Calculations with rev-vdW-DF2 in VASP determine at which biaxial strain in the (0001) plane the density of Ge2Bi2Te5 (P-3m1) comes to 7.20 g/cm³ within 0.01 g/cm³. The available settings are limited to -1.5, -1, -0.5 and 0 %.

The search begins at 0 %, which gives 7.09 g/cm³. We know that stretching a crystal usually lowers its density. As the present value is too low, the search continues with −0.5 % and obtains 7.13 g/cm³.

A straight line through the last two runs reaches the target at about −1.38 %. The nearest available setting is −1.5 %, which gives 7.20 g/cm³. The result meets the target of 7.20 g/cm³ within the tolerance, so the search stops after three runs.